At what biaxial strain in the (110) plane does the in-plane stress of ZnAl2Se4 (I-42m) reach 1.0 GPa, to within 0.2 GPa? We answer this with calculations using PET-MAD-S 1.6+D3(BJ) in UPET. Only the settings -2, -1, +1 and +2 % are open to calculation, and no values in between can be tried.

The first run, at −2 %, gives −2.4 GPa. So far the value is too low. Physics gives a clear hint here: more stretching needs more tensile stress. Following that hint, we move to +1 % and obtain 1.1 GPa. That is close enough to the target of 1.0 GPa, so we stop. For exactly 1.0 GPa, interpolation between the runs suggests a setting of about +0.91 %.